The question is which of 15 films that contain gallium reaches a surface energy of 1.411 J/m², within 0.040 J/m². Candidates are calculated one after another using LDA in the unnamed plane-wave code.

The candidates, with mean nearest-neighbour distance as known from earlier calculations:

| candidate | crystal structure | film | mean nearest-neighbour distance (Å) |
|---|---|---|---|
| Al7Ga(11-20) | R-3m | 6.9 Å | 2.736 |
| Ga2BiAs(11-20) | R3m | 10.5 Å | 2.494 |
| GaInSbAs(11-20) | R3m | 4.3 Å | 2.495 |
| Ga2AsP(11-20) | R3m | 9.7 Å | 2.342 |
| InGaZnO4(11-20) | R3m | 4.9 Å | 1.912 |
| Al2Ga2As3P(11-20) | R3m | 9.8 Å | 2.379 |
| Al2GaP3(11-20) | P3m1 | 9.6 Å | 2.322 |
| Al3GaIn2As6(100) | C2/m | 13.6 Å | 2.572 |
| Ga3AsP2(11-20) | P3m1 | 7.7 Å | 2.328 |
| GaSb(11-20) | wurtzite | 10.7 Å | 2.599 |
| Ga2O3(001) | C2/m | 16.8 Å | 1.833 |
| Al2GaInN4(100) | I-4 | 6.8 Å | 1.840 |
| Ga5AsP2N2(11-20) | R3m | 3.6 Å | 2.023 |
| AlGaBiAs(11-20) | R3m | 12.6 Å | 2.507 |
| GaIn3Te4(100) | I-42m | 12.3 Å | 2.829 |

In films that contain gallium, mean nearest-neighbour distance is a useful guide, since earlier results mostly pair a larger mean nearest-neighbour distance with a lower surface energy.

Starting with Ga2O3(001): 1.462 J/m². The value lies above the target. A larger mean nearest-neighbour distance is called for, and Al2GaInN4(100), at 1.840 Å, gives 2.829 J/m². Against the rule of thumb, Al2GaInN4(100) moved the result away from the target. So the mean nearest-neighbour distance is not the only factor. Searching on. Since the value is too high, Al3GaIn2As6(100) is tried next for its larger mean nearest-neighbour distance of 2.572 Å. It gives 0.652 J/m². Linear estimate from the last two results: a mean nearest-neighbour distance of about 2.317 Å. Next is Al2GaP3(11-20) (2.322 Å), the closest left, with 1.067 J/m². A linear estimate from the last two results points to a mean nearest-neighbour distance near 2.115 Å. The closest remaining candidate is Ga5AsP2N2(11-20), at 2.023 Å, which gives 0.467 J/m². For Ga5AsP2N2(11-20) the value moved away from the target, against the rule of thumb. The mean nearest-neighbour distance alone does not decide, and the search continues. To raise the result, the next crystal has a smaller mean nearest-neighbour distance: InGaZnO4(11-20), at 1.912 Å. Its calculation gives 1.432 J/m². The search ends here, with this crystal as the answer.